The question was which biaxial strain in the (0001) plane gave MoS2 (P6_3/mmc) a band gap of 0.66 eV, within 0.01 eV. It was answered with calculations using LDA in FLEUR MaX-R8.1. Structural relaxation had been done earlier with PBE+D3(BJ), and those structures were used as input. Calculations could be carried out only at -1.5, 0, +1.5 and +3 %.

At 0 %, the first run gave 0.69 eV.

The result was too high. With only one point, the direction was unknown, so +3 % was tried next, and it gave 0.46 eV.

The target lay between the results at 0 % and +3 %, so the next run was made at +1.5 %, between the two. It gave 0.66 eV.

This value was accepted as within the tolerance, which ended the search.